# Screening sheets that contain chlorine by electron affinity

Among 9 sheets that contain chlorine, we look for one with an electron affinity of 3.16 eV within 0.09 eV, calculating the electron affinity with PBE0@PBE in GPAW for one candidate at a time. We use crystal structures that were relaxed beforehand with PBEsol. Earlier calculations give the band gap of each candidate, as the following table lists.

| candidate | band gap (eV) |
|---|---|
| MgCl2 | 8.25 |
| LiClO4 | 8.83 |
| NbSeSCl2 | 3.04 |
| InCl3 | 6.19 |
| BiCl3 | 5.07 |
| HgCl2 | 4.62 |
| YCl3 | 7.54 |
| CaHCl | 5.92 |
| PbCl2 | 4.73 |

Earlier results for sheets that contain chlorine show that those with a larger band gap mostly have a smaller electron affinity. This guides the choice of candidates. The search starts at LiClO4, whose electron affinity is 0.87 eV. To bring the result up, we take a crystal with a smaller band gap, namely BiCl3 at 5.07 eV. Its result is 3.65 eV. A straight line through the last two results puts the target at a band gap of about 5.73 eV. Of the remaining candidates, CaHCl comes closest, with 5.92 eV, and gives 1.40 eV. After three runs, the search ends without a match. The results so far and the rule that guides the search place the wanted crystal at a band gap between 5.07 eV and 5.92 eV, yet none of the untried candidates falls in this range. The closest result is that of BiCl3, at 3.65 eV.